Calculations with PET-OMat-S in UPET are used to find the strain along [1-100] under uniaxial stress at which the mean nearest-neighbour distance of MnCo2 (CdI2 type) comes to 2.4191 Å, within 0.0020 Å. The available runs cover -1, 0, +1 and +2 % and nothing in between.

The search opens at +1 %, where the result is 2.4236 Å. The value so far is too high. Since stretching a crystal usually moves its atoms apart, the next setting to try is 0 %, which gives 2.4226 Å.

Since the last step helped but fell short, the next run is at -1 %, further in the same direction. It returns 2.4183 Å. The value meets the target of 2.4191 Å within the tolerance. The search is complete after three runs.